## Locating a wanted substitution energy among cadmium-doped crystals

This entry searches 15 cadmium-doped crystals for a substitution energy of 1.2 eV within 0.1 eV, calculating one candidate at a time by MACE-MPA-0 in MACE. For each candidate, the table gives its change in volume per atom from earlier calculations.

```
candidate   crystal structure                      defect  change in volume (%)
Al6CoCu2Ag               P3m1  Cd-doped, cell of 30 atoms                   3.2
Mg3Zn5O8                 Imm2  Cd-doped, cell of 32 atoms                   2.3
Al2Cu                  I4/mcm  Cd-doped, cell of 24 atoms                   1.5
MgB2                   P6/mmm  Cd-doped, cell of 24 atoms                   1.7
GaInAsP                  P3m1  Cd-doped, cell of 32 atoms                  -0.1
ScInCu2O4                P2/m  Cd-doped, cell of 32 atoms                   1.0
AlTlAsP                   R3m  Cd-doped, cell of 32 atoms                  -0.4
Na2BiSbO6                  R3  Cd-doped, cell of 40 atoms                  -0.3
Li2Mg                    Cmcm  Cd-doped, cell of 36 atoms                  -0.8
PtSi                     Pnma  Cd-doped, cell of 32 atoms                   1.7
Cu2GeS3                  Imm2  Cd-doped, cell of 30 atoms                   3.0
MgZnTe2                 P-4m2  Cd-doped, cell of 32 atoms                   1.3
ZrAl2                P6_3/mmc  Cd-doped, cell of 36 atoms                   0.9
InGaZnO4                  R3m  Cd-doped, cell of 28 atoms                   3.3
Al3As2P                  Imm2  Cd-doped, cell of 30 atoms                   2.3
```

Among cadmium-doped crystals, a larger change in volume per atom has mostly gone with a higher substitution energy in earlier results. I let this guide which candidate to try.

A first calculation, for Cd-doped MgB2, gives a substitution energy of 2.1 eV. To bring the value down I take Cd-doped ZrAl2, whose change in volume per atom of 0.9 % is smaller. It yields 0.9 eV. From the last two results, a straight line points to a change in volume per atom of about 1.1 %. I take Cd-doped ScInCu2O4, whose change in volume per atom of 1.0 % is the closest remaining, and get 1.2 eV. This crystal fits 1.2 eV, and it ends the search after three runs.